There are 9 crystals that contain tin to choose from. We want one whose mean nearest-neighbour distance is 2.72 Å, to within 0.03 Å. The mean nearest-neighbour distance is calculated for each candidate in turn, with CP2K 2026.2 at the rev-vdW-DF2 level.

We list the mean atomic mass of each candidate, which is already known.

| candidate | mean atomic mass (u) |
|---|---|
| ZnSnN2 (R3m) | 53 |
| ZrSn2Se3S3 (P3m1) | 74 |
| Sn4PbTe4S (I4/mmm) | 122 |
| GeSn (zinc blende) | 96 |
| Sn5Se7S3 (Cm) | 83 |
| Ge3Sn3N8 (P-6) | 49 |
| Zr3SnO8 (Amm2) | 43 |
| TiSnTe4 (P3m1) | 113 |
| GeSn5C4 (P3m1) | 71 |

We pick candidates using earlier results for crystals that contain tin. In that group, mean atomic masses and mean nearest-neighbour distances mostly rise together.

The first candidate is Zr3SnO8. Its mean nearest-neighbour distance comes out as 2.06 Å.

The result is below the target. The next candidate should have a higher mean atomic mass. We take Sn5Se7S3, whose mean atomic mass is 83 u, and get 2.70 Å.

This is the crystal the search was after. It took two runs to find it.